# Searching among films with (110) faces for a chosen work function

This search asks which of 12 films with (110) faces reaches a work function of 4.14 eV, with a tolerance of 0.05 eV. The calculations use PBEsol in VASP and treat the candidates one by one.

We can draw on earlier calculations here, since they give the mean nearest-neighbour distance of every candidate. The table that follows summarizes them.

```
candidate,crystal structure,film,mean nearest-neighbour distance (Å)
ScAlCdAg(110),F-43m,4.7 Å,2.8580
Fe2CoAu(110),Pmmm,8.5 Å,2.4573
MnCoNi2B2(110),Fmm2,3.6 Å,1.9561
MgCuSn(110),half-Heusler,10.9 Å,2.6313
Fe2PdPt(110),Pmmm,4.3 Å,2.5031
Fe2NiPt(110),Pmmm,4.2 Å,2.4405
LiAuPt2(110),–,"8 Å, Li at the surface",2.6730
ScBi(110),rock salt,12.6 Å,2.9325
MgAu(110),CsCl type,13.8 Å,2.7944
LiMgSb(110),half-Heusler,15.6 Å,2.7100
HfN(110),rock salt,7.9 Å,2.1593
CoPtSiGe(110),P4mm,4.6 Å,2.3240
```

Earlier results for films with (110) faces show that those with a larger mean nearest-neighbour distance mostly have a smaller work function, and we can use this to guide our choice.

A first calculation for ScBi(110) gives 4.07 eV. This is too low, so we next try a crystal with a smaller mean nearest-neighbour distance: ScAlCdAg(110), whose mean nearest-neighbour distance is 2.8580 Å. It gives 4.14 eV. Since this result falls within the tolerance, we have found the crystal that matches 4.14 eV, after two runs.